One at a time, 12 crystals of two elements are calculated with PBEsol in the unnamed code until one reaches a maximum zone-centre phonon frequency without LO shift of 704 cm⁻¹, within 20 cm⁻¹.

From earlier calculations, the candidates have the following volumes per atom:

```
candidate            volume per atom (Å³)
NiPd3 (Cu3Au type)                   13.6
Ti5Cu3 (P4/mmm)                      14.6
HgSe (wurtzite)                      28.9
HfMo2 (cubic Laves)                  17.5
MoC (zinc blende)                    12.5
MgMo (CsCl type)                     16.5
HfO2 (Pca2_1)                        11.0
AgRu3 (P4/mmm)                       14.2
Ga2O3 (R3m)                          10.3
Sn7C (P-43m)                         29.3
Sc2Si (P6_3/mmc)                     18.4
BaSn2 (CdI2 type)                    34.3
```

For crystals of two elements, earlier results show volume per atom and maximum zone-centre phonon frequency without LO shift mostly moving in opposite directions. A larger volume per atom therefore points to a lower maximum zone-centre phonon frequency without LO shift. Candidate one is HfMo2, at 344 cm⁻¹. Too low, so the search moves to a smaller volume per atom and takes Ga2O3 (10.3 Å³), which yields 699 cm⁻¹. That matches the target of 704 cm⁻¹, so this is the crystal sought. The search ends after two runs.